Which share of B replaced by Ga gives the wanted lattice parameter c for Ru2B3 (P6_3/mmc)

I want the share of B replaced by Ga at which the lattice parameter c of Ru2B3 (P6_3/mmc) reaches 12.86 Å, within 0.02 Å. I calculate it with PBEsol in the unnamed code. I have no settings other than 0, 2.38, 4.17 and 16.67 % to work with.

The first run, at 0 %, gives 12.74 Å. I started at one end of the available settings and the value was too low. Every remaining setting lies on one side. With 4.17 % the value is 12.85 Å. This result is within the tolerance, so no further runs are needed.